## Finding the pressure that gives TaVSe5 (I4mm) a chosen density

For TaVSe5 (I4mm), the density is to be brought to 4.3 g/cm³ within 0.1 g/cm³ by choosing the pressure. Runs use PBE in VASP 6.6.1. Runs are possible only at 0, 1.5, 3 and 4.5 GPa.

Starting at 0 GPa, the value comes out at 3.9 g/cm³. So far the result is too low. It is known that pressure raises the density. The search therefore moves to 3 GPa, which gives 4.3 g/cm³. That meets the target of 4.3 g/cm³ within the tolerance, so no further runs are needed.